Target: an electronic permittivity of 6.41 (tolerance 0.01) for Ag5PS4Cl2 (Amm2), adjusted through the biaxial strain in the (010) plane. Method: PBE, VASP. Within this data set, the setting takes the values -1.6, -0.8, 0, +0.8 and +1.6 % only.

The first run, at 0 %, gives 6.27. The value is too low. To determine the direction of change, a second run at +0.8 % was made, which gives 6.20. A linear estimate based on the last two runs gives about -1.60 %. Of the available settings, -1.6 % is closest. It yields 6.41. -1.6 % yields 6.41 and thus satisfies the target of 6.41. The search comprised three runs.

The runs are collected below in the order in which they were made.

```
strain (%)	electronic relative permittivity
0	6.27
0.8	6.20
-1.6	6.41
```